Selecting from crystals of space group P4/mmm that contain oxygen by their Young's moduli

Which of 12 crystals of space group P4/mmm that contain oxygen has a Young's modulus of 134.95 GPa, within 5.00 GPa? To answer this, MACE-MPA-0 calculations are run in MACE on one candidate after another. Earlier calculations give the volume per atom for each candidate, as shown in the following table.

| candidate | volume per atom (Å³) |
|---|---|
| Sr3Zr2RuO9 | 14.144 |
| Ba2MoPbO6 | 15.986 |
| ZnCdO2 | 12.057 |
| Cs2NbSbO6 | 14.619 |
| Ba4HfNb2SnO12 | 14.649 |
| LaTiAl2O6 | 10.359 |
| CsNaNb2O6 | 13.708 |
| La3Al2CoO9 | 11.259 |
| Ba3Zr2SnO9 | 15.192 |
| Sr3Fe2CuO6 | 14.223 |
| La2VAlO6 | 11.732 |
| NdGdV2O6 | 12.107 |

For crystals of space group P4/mmm that contain oxygen, it is known from earlier results that the volume per atom and the Young's modulus mostly move in opposite directions: those with a larger volume per atom tend to have a lower Young's modulus. This served as a guide in choosing.

The first candidate is CsNaNb2O6, and its Young's modulus comes out as 236.76 GPa. With the result too high, Ba2MoPbO6 is chosen next for its larger volume per atom of 15.986 Å³. It gives 135.05 GPa. This crystal therefore meets the target of 134.95 GPa, and no further candidates need to be examined.